### Search over strain along [010] under uniaxial stress for the wanted mean nearest-neighbour distance of GeSnO4 (Cmmm)

The question for GeSnO4 (Cmmm) is at which strain along [010] under uniaxial stress its mean nearest-neighbour distance reaches 1.953 Å, within 0.001 Å. We are answering it with PET-OMat-S calculations in UPET 0.3.1. We can carry out the calculations at -1.2, 0, +1.2 and +2.4 %, and at no other settings.

At -1.2 %, the starting point, the result is 1.949 Å. So far the result is too low. Since stretching a crystal usually moves its atoms apart, we moved to +1.2 % next, and that gave 1.956 Å. Drawing a straight line through the last two results puts the target near +0.2 %. We ran the closest available setting, 0 %, and got 1.953 Å. This meets the target: 0 % gives 1.953 Å, after three runs.